### A target effective hole mass among crystals that contain cadmium

This section searches 10 crystals that contain cadmium for an effective hole mass of 0.36 mₑ, with a tolerance of 0.03 mₑ. Each candidate is calculated in turn with PBEsol using Quantum ESPRESSO.

Earlier calculations give the minimum direct gap of each candidate, listed in the following table.

```
candidate   structure  minimum direct gap (eV)
ZnCdSeS          Pmm2                     0.89
Zn6CdHgS8        P3m1                     0.79
CdPbS2          P-4m2                     1.29
ZnCd4Te4Se        R3m                     0.38
ZnCd4HgTe6         Pm                     0.37
CdF2           P3_121                     2.10
Zn4CdS5         I-4m2                     1.71
Zn5Cd2Se7         R3m                     0.71
CdZnS2         P6_3mc                     1.27
ZnCd2Te3       Cmc2_1                     0.77
```

Earlier results for crystals that contain cadmium show that those with a larger minimum direct gap mostly have a larger effective hole mass. This guides the choice of candidates.

The calculation for CdF2, taken first, yields 1.69 mₑ. The result lies above the target. The search therefore moves to ZnCd4HgTe6, whose minimum direct gap is smaller at 0.37 eV, and obtains 0.10 mₑ. From a linear estimate, the target corresponds to a minimum direct gap of about 0.65 eV. The search continues with Zn5Cd2Se7, whose minimum direct gap of 0.71 eV is nearest, and obtains 0.28 mₑ. A linear estimate from the last two results puts the target near a minimum direct gap of 0.86 eV. The nearest remaining candidate is ZnCdSeS (0.89 eV), which yields 0.23 mₑ. Contrary to the rule of thumb, ZnCdSeS lies further from the target than the previous candidate. Other factors besides the minimum direct gap evidently matter, and the search goes on. Because the result is too low, CdZnS2 is calculated next. Its minimum direct gap of 1.27 eV is larger, and it yields 0.37 mₑ. This crystal fulfils the condition, which concludes the search.